# The share of Nb replaced by Ta at which Nb (bcc) reaches a given mean nearest-neighbour distance

The task here is to find the share of Nb replaced by Ta at which the mean nearest-neighbour distance of Nb (bcc) comes to 2.8357 Å, within 0.0006 Å. We answer it by calculation with PBEsol in VASP. For this question the available settings are 0, 25, 50, 75 and 100 %, and the answer must be drawn from among them.

We begin at 25 % and obtain 2.8341 Å. That lies below the target, but from one point we cannot yet tell the direction. A second run at 0 % gives 2.8311 Å. A linear estimate from the last two runs places the target near 38 %. We take the nearest available setting, 50 %, and obtain 2.8371 Å. No available setting reaches 2.8357 Å within the tolerance. The target lies between the results for the neighbouring settings 25 % and 50 %, but neither result is close enough. The closer of the two is 50 %, with 2.8371 Å. A straight line between the two results reaches the target at about 38 %.